We determine the biaxial strain in the (10-10) plane at which the in-plane stress of YB2 (P6/mmm) reaches −3.17 GPa to within 0.60 GPa, using PBEsol calculations performed with the unnamed code. The set of settings at which runs were possible comprises -1.5, -0.75, +0.75 and +1.5 % and no others.

We begin at −1.5 %, which gives −6.81 GPa. The current value is too low. As more stretching needs more tensile stress, the appropriate next setting is +0.75 %, for which the calculation returned 3.11 GPa. A straight line through the last two runs reaches the target at approximately −0.67 %. The nearest available setting, −0.75 %, gives −3.31 GPa. At −0.75 %, the result of −3.31 GPa satisfies the target of −3.17 GPa, concluding the search after three runs.

For reference, the complete sequence of runs is given in the following table.

```
strain (%)  in-plane stress (GPa)
−1.5                        −6.81
0.75                         3.11
−0.75                       −3.31
```